Among 10 films that contain chromium, we look for a net spin moment per atom of 0.273 μB, within 0.020 μB. The net spin moment per atom of each candidate is calculated in turn, with PBEsol in GPAW. For each candidate, the mean nearest-neighbour distance is known from previous calculations. We list these values first.

```
candidate        crystal structure                    film  mean nearest-neighbour distance (Å)
NaCrSe2(11-20)                R-3m                   7.4 Å                                2.547
CrPtTe4(10-10)               P-3m1                   6.9 Å                                2.618
TiCrSe2(11-20)               P-3m1                   7.1 Å                                2.483
CrFeB2(010)                 Pmc2_1                   8.1 Å                                1.918
HfTiCrN3(010)                 Imm2                   8.6 Å                                2.074
NbCrC2(001)                      –  9 Å, Cr at the surface                                2.043
CrB(001)                      Cmcm                   5.8 Å                                1.930
Cr2CN(0001)                  P-3m1                   8.1 Å                                1.886
CrPtBiSb(10-10)                  –  7 Å, Bi at the surface                                2.699
Cr2AlB2(100)                  Cmmm                   8.7 Å                                2.001
```

Earlier results for films that contain chromium suggest a trend: a larger mean nearest-neighbour distance usually comes with a larger net spin moment per atom. The choice of candidates follows this trend.

The first candidate is NaCrSe2(11-20), and its net spin moment per atom comes out as 0.750 μB. That is too high, so we turn to a crystal with a smaller mean nearest-neighbour distance: NbCrC2(001), with 2.043 Å. It gives 0.406 μB. Since we are above the target, we move to a smaller mean nearest-neighbour distance. The candidate is Cr2CN(0001) (1.886 Å), and it gives 0.000 μB. A linear estimate from the last two results points to a mean nearest-neighbour distance near 1.992 Å. The closest remaining candidate is Cr2AlB2(100) (2.001 Å), which gives 0.262 μB. This result agrees with 0.273 μB within the tolerance, and the search ends with this crystal after four runs.